For ZrHf2TiSi4 (Pm), the biaxial strain in the (001) plane is varied until the density comes to 7.22 g/cm³ within 0.02 g/cm³. Runs use VASP with r2SCAN. Each run must use one of the following settings: 0, +1.5, +3 and +4.5 %.

At 0 %, the first calculation gives 7.61 g/cm³. So far the value is too high. Given that stretching a crystal usually lowers its density, +1.5 % is run next and produces 7.48 g/cm³. From a straight line through the last two results, the target lies near +4.5 %. At +4.5 %, the closest available setting, the result is 7.22 g/cm³. With this result inside the tolerance, the search for 7.22 g/cm³ is complete.